Among 10 crystals that contain hafnium, one with a volume per atom of 31.44 Å³, within 0.30 Å³, is sought. Calculations use r2SCAN+D3(BJ) in GPAW, one candidate per run.

The candidates, with their known mean atomic mass:

| candidate | structure | mean atomic mass (u) |
|---|---|---|
| HfTeS | C2/m | 112.7 |
| HfSe2 | R-3m | 112.1 |
| Hf2NbTe6 | P-31m | 135.1 |
| HfS3 | P2_1/m | 68.7 |
| HfWSeS3 | P3m1 | 89.6 |
| Hf3TiSe8 | C2/m | 101.3 |
| HfTiS4 | P3m1 | 59.1 |
| ZrHfS4 | P3m1 | 66.3 |
| HfTe2 | R-3m | 144.6 |
| HfTiSn2Se3S5 | Pm | 71.7 |

Earlier results for crystals that contain hafnium show that those with a higher mean atomic mass mostly have a larger volume per atom. This guides the choice of the next candidate. The first candidate is HfTiS4, with a volume per atom of 21.03 Å³. The result is below target. Next is HfTe2, with a higher mean atomic mass of 144.6 u, giving 31.42 Å³. The target is met within the tolerance, and this crystal ends the search.